I looked for the biaxial strain in the (010) plane at which the band gap of WMoO6 (Pmn2_1) hits 1.23 eV (tolerance 0.02 eV), using LDA in SIESTA. Relaxation was done separately, with r2SCAN+rVV10. Runs are only available at -1, 0, +1 and +2 %.

Starting at -1 %: 1.07 eV. +1 % comes next, because the first run sat at the limit of the settings and fell short, leaving only one side. It gives 1.40 eV.

The last two runs, joined by a straight line, put the target near 0.0 %. The closest available, 0 %, gives 1.23 eV. So the answer is 0 %, giving 1.23 eV for a target of 1.23 eV, found in three runs.